Question: at which share of Al replaced by Sc does the mean nearest-neighbour distance of AlN (zinc blende) reach 2.105 Å, within 0.010 Å? The answer is obtained from r2SCAN+rVV10 calculations in the unnamed plane-wave code. Calculations are available only at 0, 25, 50, 75 and 100 %.

Starting at 50 %, the value obtained is 1.966 Å. This is too low. The direction of the dependence is not yet known, so a second run is made at 0 %. It gives 1.890 Å. The last step moved the value away from the target. The next run is therefore on the other side, at 100 %, and gives 2.106 Å. This is within the tolerance of the target, and the search ends.